The task is to find the strain along [111] under uniaxial stress at which Si (diamond) has a transverse strain of 0.24 %, allowing a deviation of 0.03 %. To do so, we perform calculations with PBE in CP2K. In the present case, a calculation can be run at -1.6, -0.8, +0.8 and +1.6 % only.

A first calculation is made at +1.6 %. The result is −0.24 %.
The value so far is too low. We know that a crystal that is stretched in one direction usually shrinks across it, so the next setting to try is +0.8 %. It gives −0.12 %.
Assuming a straight line through the two most recent points, we expect the target at about −1.60 %. The run at −1.6 %, the nearest available setting, gives 0.26 %.
The result meets the target of 0.24 % within the tolerance, and no further runs are needed.

To close this part, the runs are shown once more in a single table, in the order in which they were done.

```
strain (%)  transverse strain (%)
1.6                         −0.24
0.8                         −0.12
−1.6                         0.26
```